Calculations with MACE-MPA-0, performed in MACE 0.3.16, are used to locate the biaxial strain in the (001) plane at which Mn6GaInC2 (P4/mmm) has a mean nearest-neighbour distance of 2.098 Å, within 0.003 Å. Within this study, a crystal can be computed at -3, -1.5, 0, +1.5 and +3 % only.

The first run, at +3 %, gives 2.132 Å. It is well established that stretching a crystal usually moves its atoms apart. As the current result was too high, the setting 0 % was the sensible next choice, and it returned 2.116 Å.

On a linear estimate from the last two runs, the target lies near −3.4 %. The nearest setting on offer is −3 %, with a result of 2.081 Å. A straight line through the previous two results meets the target at approximately −1.5 %. Running at the nearest available setting, −1.5 %, gives 2.100 Å. The value is acceptably close to 2.098 Å, and no further runs are required.